# A search among films with (11-20) faces for a chosen density of states near the Fermi level

I sought, among 14 films with (11-20) faces, a crystal with a density of states near the Fermi level of 0.173 states/eV per atom within 0.030 states/eV per atom. The density of states near the Fermi level was computed with PBE in GPAW 26.7.0, one candidate at a time. Earlier calculations provide the mean nearest-neighbour distance of every candidate, and I collect them here.

| candidate | crystal structure | film | mean nearest-neighbour distance (Å) |
|---|---|---|---|
| TaNbC2(11-20) | P-6m2 | 7.4 Å | 2.09 |
| AlWN2(11-20) | P3m1 | 7.5 Å | 1.89 |
| Nb3W2Mo(11-20) | P3m1 | 9.1 Å | 2.71 |
| CoPdSeO(11-20) | R3m | 7.9 Å | 2.03 |
| CaAlSi(11-20) | P-6m2 | 8.4 Å | 2.69 |
| TaCu(11-20) | WC type | 9.8 Å | 2.60 |
| ZrAl(11-20) | WC type | 9.2 Å | 2.84 |
| TaSiC2(11-20) | P6_3mc | 8.1 Å | 1.92 |
| Zr2CN(11-20) | R-3m | 6.6 Å | 2.16 |
| CoAg(11-20) | WC type | 4.1 Å | 2.48 |
| CaGa2(11-20) | P6/mmm | 10.8 Å | 2.79 |
| Sr2Ca3Al5Si5(11-20) | – | 10 Å, Sr at the surface | 2.70 |
| CaSi2(11-20) | – | 8 Å, Ca at the surface | 2.65 |
| Si5C(11-20) | P3m1 | 7.2 Å | 2.11 |

For films with (11-20) faces, previous results indicate that the density of states near the Fermi level is mostly higher when the mean nearest-neighbour distance is larger. This tells me which candidate to take next. A first calculation, for Zr2CN(11-20), gives 0.519 states/eV per atom. This is too high, so I turned to a crystal with a smaller mean nearest-neighbour distance: AlWN2(11-20), whose mean nearest-neighbour distance is 1.89 Å. It gives 0.175 states/eV per atom. The search is over: this is the crystal that meets the target of 0.173 states/eV per atom.